At which thickness of a film with (110) faces does the ionisation energy of GaP (zinc blende) reach 5.746 eV, within 0.004 eV? To answer this, we ran HSE06@PBE calculations in GPAW 26.7.0. These calculations start from structures that were relaxed with r2SCAN beforehand. Keep in mind that results exist only at 5.8, 7.7, 9.6 and 11.5 Å.

A first calculation at 5.8 Å comes out at 5.856 eV. An extreme setting was tried first. The value there is too high. Only one direction is left open. Setting 7.7 Å is run next. It yields 5.810 eV. Since the last step helped but not enough, we push on to 9.6 Å, which gives 5.756 eV. Right direction, too small a step. A run further along, at 11.5 Å, comes out at 5.745 eV. This is close enough to the target of 5.746 eV, and the search ends after four runs.

For reference, this is the full set of runs, in the order in which we made them.

| thickness (Å) | ionisation energy (eV) |
|---|---|
| 5.8 | 5.856 |
| 7.7 | 5.810 |
| 9.6 | 5.756 |
| 11.5 | 5.745 |